Pressure needed for a chosen lattice parameter c in AlCuO2 (P6_3/mmc)

This search finds the pressure for which the lattice parameter c of AlCuO2 (P6_3/mmc) equals 11.27 Å within 0.01 Å. Calculations: PET-OMAD-S, UPET. We can only run the calculations at 0, 4, 8 and 12 GPa.

First run: 8 GPa, giving 11.19 Å.
The current value is too low, and pressure usually shortens the lattice parameters. We therefore try 4 GPa and get 11.23 Å.
A straight line through the last two runs reaches the target near 0.0 GPa. The closest available setting is 0 GPa, which gives 11.27 Å.
This is within the tolerance, so the search ends.